Search among crystals of space group P-4m2 for a specified longitudinal speed of sound

The task is to find, among 12 crystals of space group P-4m2, one whose longitudinal speed of sound equals 3.14 km/s within 0.04 km/s. Each candidate is calculated in turn with LAMMPS at the Stillinger-Weber level. Earlier calculations have given the volume per atom for every candidate. These values are collected below.

```
candidate	volume per atom (Å³)
HgZnTe2	30.92
Cd6Te5S	32.33
Hg4Se3S	27.35
Zn6Te5S	26.84
Hg2SeS	26.58
Hg6Te5S	32.10
ZnHgS2	22.31
Cd4Te3Se	32.34
Hg6SeS5	25.60
HgCdSe2	27.91
CdHgS2	24.98
ZnHgTeS	26.40
```

Among crystals of space group P-4m2, those with a larger volume per atom have mostly been found to have a lower longitudinal speed of sound. The choice is guided accordingly. For HgCdSe2, the first candidate, a longitudinal speed of sound of 3.49 km/s is calculated. As the value lies above the target, Hg6Te5S is selected, having a larger volume per atom of 32.10 Å³. It gives 2.86 km/s. A straight line through the last two results puts the target at a volume per atom of about 30.24 Å³. Of the remaining candidates, HgZnTe2 comes nearest (30.92 Å³) and gives 3.15 km/s. The target, 3.14 km/s, is met by this crystal, which is therefore the one sought.